Aim: find the biaxial strain in the (001) plane at which Nb2AsP (Pc) has a density of 7.358 g/cm³, within 0.008 g/cm³. The runs use PBE in VASP. Worth bearing in mind that runs are limited to -2.25, -1.5, -0.75 and 0 %.

A first calculation at −1.5 % comes out at 7.301 g/cm³. −2.25 % was chosen next because stretching a crystal usually lowers its density and the last value was too low. It comes out at 7.356 g/cm³. That is near enough to 7.358 g/cm³. Search finished after two runs.